**Strain along [0001] under uniaxial stress needed for a given minimum direct gap in Ga3AlN4 (P3m1)**

This entry records a search for the strain along [0001] under uniaxial stress at which Ga3AlN4 (P3m1) attains a minimum direct gap of 2.412 eV to within 0.010 eV, using PBEsol in SIESTA. The geometries are taken from an earlier relaxation carried out with r2SCAN. Calculations for this entry are available only at -1.6, -0.8, 0, +0.8 and +1.6 %.

Starting at 0 %, the calculation gives 2.349 eV.

The value is too low so far, and with a single data point the direction is not yet known. The second run, at +1.6 %, comes out at 2.197 eV.

By a linear estimate from the last two runs, the target should lie near -0.66 %. Using the closest available setting, -0.8 %, gives 2.418 eV.

With this the result falls inside the tolerance, so no further runs are needed.